Calculations with PET-OMat-S in UPET are used to find, among 13 crystals of three elements, one with a shear modulus of 232.76 GPa within 6.00 GPa. Each calculation treats a single candidate.

From earlier calculations, the volume per atom of the candidates is as follows.

| candidate | structure | volume per atom (Å³) |
|---|---|---|
| MnCoNi | I4mm | 10.6 |
| Hf2VC3 | P2_1/m | 11.3 |
| Ta3MoN2 | P3m1 | 13.3 |
| CrMoB8 | C2/m | 8.0 |
| NiPdSi2 | P4mm | 13.0 |
| MnCoPt2 | P3m1 | 14.2 |
| MnPtO3 | R3c | 11.5 |
| Zr2HfNi3 | Amm2 | 16.5 |
| ScMn2S3 | Immm | 17.3 |
| KGeI3 | cubic perovskite | 42.3 |
| GaIn5Sb6 | P3m1 | 35.5 |
| Ga3As2P | Imm2 | 22.8 |
| YMgGe | P6_3/mmc | 21.8 |

Within crystals of three elements, those with a larger volume per atom have in earlier results mostly shown a lower shear modulus. The next candidate is chosen with this in mind. Starting with YMgGe, one obtains 42.29 GPa. Being below the target, the result points to a crystal with a smaller volume per atom. For MnCoNi, with 10.6 Å³, the calculation gives 108.17 GPa. The result falls short of the target. The next candidate is therefore CrMoB8, whose volume per atom is smaller at 8.0 Å³. Its result is 229.17 GPa. This is the crystal that was looked for, and the search stops here.